Objective: find the strain along [010] under uniaxial stress at which the maximum atomic spin moment of FeSe (Cmme) reaches 1.405 μB within 0.006 μB. Each run is a rev-vdW-DF2 calculation in VASP. Runs are available only at the following settings: -1.5, 0, +1.5 and +3 %.

The first run is made at 0 % and gives 1.365 μB.

The value is too low, and the direction of change is not yet known. A second run at +1.5 % gives 1.403 μB. The result agrees with the target of 1.405 μB within the tolerance. The search is complete after two runs.